For Mo5SiB2 (I4/mcm), the pressure is changed until the density is 8.96 g/cm³, within 0.03 g/cm³. All runs are done with PET-OMat-S in UPET. Only the values 0, 5, 10, 15 and 20 GPa can be sampled in the calculations.

A first run at 0 GPa yields 8.66 g/cm³. The value so far is too low. We know that pressure raises the density. The next run therefore used 5 GPa. It gave 8.82 g/cm³. From a straight line through the last two points, the target lies at about 9.4 GPa. The run at 10 GPa gives 8.97 g/cm³. This meets the target of 8.96 g/cm³ within the tolerance. The search ends.